Which of 14 crystals of space group Amm2 that contain platinum has a formation energy of -0.579 eV/atom within 0.040 eV/atom? To answer this, the formation energy was calculated candidate by candidate using PET-OMAD-S in UPET.

The table below lists the volume per atom of each candidate as known from earlier calculations.

| candidate | volume per atom (Å³) |
|---|---|
| PdPt5Ge3 | 15.1 |
| Sr2Cd5Pt5 | 20.5 |
| SrHfPt2 | 21.5 |
| AgAu2Pt3 | 15.9 |
| Lu3In2Pt3Sn | 20.3 |
| PtPN3 | 16.0 |
| Sr2Mg5Pt5 | 19.9 |
| Zn3GaPt3Sn | 15.3 |
| Sc2Zn2CdPt | 17.3 |
| Cu3AgPt2 | 13.5 |
| BaHfPt2 | 25.1 |
| Zn3AlPt3Sn | 15.2 |
| Lu3InPt3Sn2 | 20.4 |
| LaHfPt2 | 21.3 |

Within crystals of space group Amm2 that contain platinum, earlier results link a larger volume per atom to a lower formation energy in most cases. The candidates were chosen on this basis.

1. Starting with SrHfPt2, the formation energy comes out as -0.699 eV/atom.
2. Too low. Moving to a smaller volume per atom, the next candidate is Lu3InPt3Sn2 (20.4 Å³), which yields -1.043 eV/atom.
3. Against the rule of thumb, Lu3InPt3Sn2 lies further from the target. Other factors than the volume per atom evidently matter. The search continues. Since the value falls short of the target, PtPN3 was taken next because of its smaller volume per atom of 16.0 Å³. The result is 0.246 eV/atom.
4. Linear estimate: a volume per atom of about 18.8 Å³. Nearest remaining candidate: Sr2Mg5Pt5, with 19.9 Å³. Result: -0.627 eV/atom.
5. To raise the result, a candidate with a smaller volume per atom was selected: Sc2Zn2CdPt, with 17.3 Å³. It gives -0.569 eV/atom.

The result matches the target of -0.579 eV/atom within the tolerance, so this is the crystal sought.